## Locating the pressure that yields the required volume per atom in Ag2I3 (R-3c)

This entry records a search for the pressure that brings the volume per atom of Ag2I3 (R-3c) to 30.9 Å³, with a tolerance of 0.2 Å³. Each run uses r2SCAN in the unnamed plane-wave code. Results can only be obtained for 0, 1.5, 3 and 4.5 GPa.

Starting at 0 GPa, the result is 32.3 Å³.

At this stage the result is too high. It is known that pressure lowers the volume per atom, so the search moved to 3 GPa, which gave 29.9 Å³.

A straight line through the last two runs reaches the target at about 1.7 GPa. The nearest available setting is 1.5 GPa, which gives 31.0 Å³.

The result is within the tolerance, and no further runs are needed.